The aim is to identify, among 14 films with (100) faces, a crystal whose ionisation energy is 4.8 eV within 0.2 eV. Candidates are calculated sequentially with PBE, using VASP. Before these calculations, all structures were relaxed with PBEsol.

The band gap of each candidate is known from earlier calculations and is listed below.

```
candidate	crystal structure	film	band gap (eV)
Si3Ge2(100)	C2/m	9.8 Å, H-capped	1.0
HfTiO4(100)	I-4m2	7.8 Å	3.0
CsRbO2(100)	Imm2	4.2 Å	1.0
KAgTe(100)	P4/nmm	14.2 Å	0.9
Si3Ge2C(100)	Imm2	3.6 Å	0.8
Al3Sb2P(100)	Cmc2_1	12.5 Å	1.2
Hf2Ti2SeO7(100)	–	12 Å, Se at the surface	1.3
HfGeO4(100)	Cmmm	13.0 Å	1.2
BaHfTe3(100)	Pnma	16.1 Å	0.7
Al2GaAs3(100)	I-4m2	4.0 Å	1.8
IrSbTe(100)	Pca2_1	6.4 Å	0.5
InHO2(100)	Pmn2_1	4.9 Å	1.6
HfSnO4(100)	Cmmm	13.6 Å	1.5
SrZnNF(100)	P4/nmm	5.5 Å	0.7
```

Earlier results show that for films with (100) faces the ionisation energy is mostly higher when the band gap is larger. The choice of candidates follows this trend.

The search begins with Al2GaAs3(100), which gives 5.5 eV.

As the result lies above the target, HfSnO4(100) is chosen next for its smaller band gap of 1.5 eV. It yields 7.5 eV.

The value for HfSnO4(100) runs counter to the rule of thumb and moves away from the target. Factors other than the band gap evidently contribute, and further candidates are examined. As the result lies above the target, BaHfTe3(100) is chosen next for its smaller band gap of 0.7 eV. It yields 5.1 eV.

With the value too high, the next choice is IrSbTe(100), whose band gap of 0.5 eV is smaller. The calculation gives 4.8 eV.

With this result the target of 4.8 eV is met within the tolerance, and the search among the crystals ends here.